Among 12 crystals of space group P6_3/mmc, a crystal with a maximum zone-centre phonon frequency without LO shift of 196.72 cm⁻¹, within 20.00 cm⁻¹, was sought. Candidates were calculated one after another using PET-OMat-S in UPET 0.3.1.

Earlier calculations had already given volume per atom for every candidate. These values are listed below.

| candidate | volume per atom (Å³) |
|---|---|
| VCrN2 | 8.398 |
| TaMoN2 | 10.497 |
| ScMoC2 | 11.110 |
| SrLi4 | 27.302 |
| Al3Co | 14.149 |
| InCoNi | 14.024 |
| LiTi2 | 16.255 |
| Co2Mo | 12.008 |
| Na3Sb | 29.918 |
| AlInS3 | 21.090 |
| TaRuN2 | 10.371 |
| TaPbTe3 | 30.360 |

In earlier results for crystals of space group P6_3/mmc, a lower maximum zone-centre phonon frequency without LO shift was mostly found where the volume per atom was larger. This trend guided the search. The first calculation, for Co2Mo, gave 391.03 cm⁻¹. The result was above the target, so the next candidate had a larger volume per atom. This was AlInS3 (21.090 Å³), which gave 431.37 cm⁻¹. The result for AlInS3 moved away from the target, against the rule of thumb, so volume per atom was not all that counted. The search continued. Being too high, the value called for a crystal with a larger volume per atom. TaPbTe3, at 30.360 Å³, was chosen and gave 168.93 cm⁻¹. A straight line through the last two results put the target at a volume per atom of about 29.378 Å³. Of the remaining candidates, Na3Sb came nearest, with 29.918 Å³, and it gave 189.76 cm⁻¹. The tolerance was met with this crystal, and the search ended.